# A screen of crystals that contain aluminium by effective hole mass

The aim is to find, among 11 crystals that contain aluminium, a crystal with an effective hole mass of 0.5 mₑ within 0.1 mₑ. Candidates are calculated one after another with PBE in the unnamed code. The minimum direct gap of each candidate is known from earlier calculations and is listed below.

```
candidate   structure  minimum direct gap (eV)
Sc4AlInN6          C2                     1.76
AlGa4In3P8         Pm                     1.01
ScAl3Ga2N6       P3m1                     2.86
AlGa5N6            R3                     2.08
AlGa2As2P          Pm                     0.99
Al2Ga2AsP3       Fmm2                     1.59
AlGaWO6       P-42_1m                     1.38
AlGa5P6            R3                     1.40
GaAlSb2        Pmn2_1                     0.45
AlGa3P4          Amm2                     1.63
Sr4NbAlO8        C2/m                     2.63
```

Among crystals that contain aluminium, a larger minimum direct gap mostly goes with a larger effective hole mass, according to earlier results. The search uses this to choose the next candidate.

For AlGa3P4, the first candidate, the calculated effective hole mass is 0.2 mₑ.

To bring the value up, the search moves to a larger minimum direct gap. With 1.76 eV, Sc4AlInN6 is chosen, and it gives 0.5 mₑ.

This crystal is the one that was looked for, and the search ends here.